Among 11 films with (100) faces, the search looks for one whose band gap comes to 0.899 eV, give or take 0.090 eV, calculating candidates one by one with HSE06 in the unnamed code. Earlier calculations already provide the mean nearest-neighbour distance of each candidate, listed in the table below.

<table>
<tr><th>candidate</th><th>crystal structure</th><th>film</th><th>mean nearest-neighbour distance (Å)</th></tr>
<tr><td>Mg2SbN3(100)</td><td>Cmc2_1</td><td>10.3 Å</td><td>1.9848</td></tr>
<tr><td>Cd4HgTe4Se(100)</td><td>Imm2</td><td>6.8 Å</td><td>2.7273</td></tr>
<tr><td>Ba2Cu2O3(100)</td><td>C2/m</td><td>6.5 Å</td><td>1.9748</td></tr>
<tr><td>ZnAlNO(100)</td><td>Pca2_1</td><td>8.2 Å</td><td>1.8119</td></tr>
<tr><td>Sr3SiO(100)</td><td>Pnma</td><td>14.1 Å</td><td>2.6390</td></tr>
<tr><td>Pb7Se2S5(100)</td><td>C2/m</td><td>8.2 Å</td><td>2.7335</td></tr>
<tr><td>TeO2(100)</td><td>P2_12_12_1</td><td>10.7 Å</td><td>1.8598</td></tr>
<tr><td>AlCu2BS4(100)</td><td>I-4</td><td>7.6 Å</td><td>2.0262</td></tr>
<tr><td>Zn4BeTe2Se3(100)</td><td>Imm2</td><td>6.1 Å</td><td>2.4144</td></tr>
<tr><td>MgAg2GeTe4(100)</td><td>I-42m</td><td>9.5 Å</td><td>2.6307</td></tr>
<tr><td>Ag3AsS4(100)</td><td>Pmn2_1</td><td>11.6 Å</td><td>2.3000</td></tr>
</table>

Earlier results for films with (100) faces offer a useful guide: among them, a larger mean nearest-neighbour distance mostly goes with a smaller band gap. That pattern shapes the choice of which candidate to try. The first candidate is Mg2SbN3(100), and its band gap comes out at 2.745 eV. Since the value is above the target, the search moves to a crystal with a larger mean nearest-neighbour distance, namely Sr3SiO(100) (2.6390 Å), which gives 0.422 eV. Joining the last two results with a straight line points to a mean nearest-neighbour distance of about 2.5047 Å. Among those still untried, Zn4BeTe2Se3(100) (2.4144 Å) is nearest, and its result is 2.225 eV. A straight line through the last two results puts the target at a mean nearest-neighbour distance of about 2.5796 Å. Of the crystals left, MgAg2GeTe4(100) comes closest with 2.6307 Å, and it gives 0.896 eV. With that, the target of 0.899 eV is met within the tolerance, and the search has found its crystal after four runs.